At which biaxial strain in the (001) plane does the minimum direct gap of Na2Li3F5 (I4/mmm) come to 7.536 eV, to within 0.040 eV? Calculations with r2SCAN in VASP 6.6.1 are used to find out. All calculations used geometries relaxed beforehand with PBEsol. Runs are limited to -3, -1.5, 0, +1.5 and +3 %.

At 0 %, the calculated value is 7.913 eV. This is above the target. Since one run does not show which direction to take, a second run is made at +3 %. It gives 7.547 eV. This is within the tolerance, and the search ends.